For BaSrGa8 (C2/m), we want the strain along [100] under uniaxial stress that gives a mean nearest-neighbour distance of 2.757 Å within 0.002 Å. Calculations with PET-MAD-S 1.6 in UPET settle this. Keep in mind that runs can be done only at -2, -1, 0, +1 and +2 %.

Starting at +2 %, we get 2.763 Å.

The current result is too high. We know that stretching a crystal usually moves its atoms apart, so we move to +1 %, and the value there is 2.756 Å. This result is close enough to 2.757 Å, so we stop here.